# Biaxial strain in the (001) plane and the minimum direct gap of HfTiO4 (Pnc2)

For HfTiO4 (Pnc2), the question is which biaxial strain in the (001) plane gives a minimum direct gap of 2.89 eV within 0.02 eV. Each run is a PBE calculation in GPAW. The entries for this crystal cover -2.4, -1.2, 0, +1.2 and +2.4 % and no other settings.

At +1.2 %, the starting point, the result is 3.01 eV. The value is above the target. With one point the direction is unknown, so the next run is at +2.4 %, giving 2.88 eV. This is within the tolerance of the target, and the search ends after two runs. Interpolation between the runs puts the exact value of 2.89 eV at about +2.31 %.